A search among crystals of space group Pm-3m for a target mean nearest-neighbour distance

Calculations with r2SCAN in the unnamed code are used to find, among 10 crystals of space group Pm-3m, a crystal with a mean nearest-neighbour distance of 2.59 Å, within 0.03 Å. The candidates are treated one at a time.

Each candidate is listed below together with its mean atomic mass, which is already known.

| candidate | mean atomic mass (u) |
|---|---|
| Ti3AlC | 36.5 |
| SiB6 | 13.3 |
| CaSn3S4 | 65.6 |
| Ca3GeO | 41.8 |
| Na3TlTe3 | 93.7 |
| V4N3O | 32.7 |
| Y3InN4 | 54.7 |
| Hf4BN3 | 95.8 |
| Sr3NbO4 | 52.5 |
| Ga4PN3 | 44.0 |

In selecting candidates, use is made of the observation, based on earlier results for crystals of space group Pm-3m, that a higher mean atomic mass is mostly associated with a larger mean nearest-neighbour distance.

1. As the first candidate, Ga4PN3 is calculated, yielding a mean nearest-neighbour distance of 2.25 Å.
2. This value is too low, so a crystal with a higher mean atomic mass is considered next: CaSn3S4, whose mean atomic mass is 65.6 u. It gives 2.89 Å.
3. The straight line defined by the last two results reaches the target at a mean atomic mass of approximately 55.5 u. The next calculation is therefore made for Y3InN4, whose mean atomic mass of 54.7 u is closest, and gives 2.42 Å.

Judging from the results and the rule that guided the search, the wanted crystal should have a mean atomic mass between 54.7 u and 65.6 u. Since no untried candidate falls in this range, the search stops at this point. In all, three runs were made. The closest was Y3InN4, at 2.42 Å, compared with a target of 2.59 Å.